# Tuning the minimum direct gap of RbK5S6 (Amm2) through the biaxial strain in the (100) plane

Here the task is to find which biaxial strain in the (100) plane gives RbK5S6 (Amm2) a minimum direct gap of 1.69 eV, within 0.01 eV, and PBE calculations in VASP do the work. We're limited here, because the only settings available for a run are -4.5, -3, -1.5 and 0 %.

The first run is at -1.5 %, and it comes out at 1.71 eV. We're too high, and we need a second point to see the trend, so we run at -3 %. The result is 1.65 eV. What we end up with is a target, 1.69 eV, caught between -3 % and -1.5 %, two adjacent settings whose results both miss it by more than the tolerance. Of the two, -1.5 % comes closer, giving 1.71 eV, and a linear estimate between them places the target at about -2.0 %.